Question: which of 10 crystals that contain palladium has a Debye temperature of 298.3 K, within 6.0 K? The Debye temperature is calculated with PET-OMat-S in UPET 0.3.1, one candidate at a time.

The table lists the volume per atom of each candidate. The values come from earlier calculations.

| candidate | structure | volume per atom (Å³) |
|---|---|---|
| MnFe2Ni6Pd3 | Pmm2 | 12.4 |
| Co2Ni2PdPt3 | Amm2 | 13.3 |
| PdWS4 | Imma | 20.4 |
| AlPd | CsCl type | 14.6 |
| Fe5Pd4Pt | P4/mmm | 13.8 |
| PdPtSi4 | R-3m | 15.5 |
| LiMgPdSn | F-43m | 17.2 |
| Co9Pd | Amm2 | 11.3 |
| Pd5IrSi2Ge | Amm2 | 14.9 |
| FePdSiGe | P2_1 | 13.4 |

Earlier data on crystals that contain palladium help here. Those with a larger volume per atom tend to have a lower Debye temperature. So the volume per atom points to the next candidate.

Fe5Pd4Pt is calculated first. It gives 370.2 K. Too high. Next comes a crystal with a larger volume per atom, LiMgPdSn (17.2 Å³). Result: 295.8 K. The result is within the tolerance. The search ends with this crystal.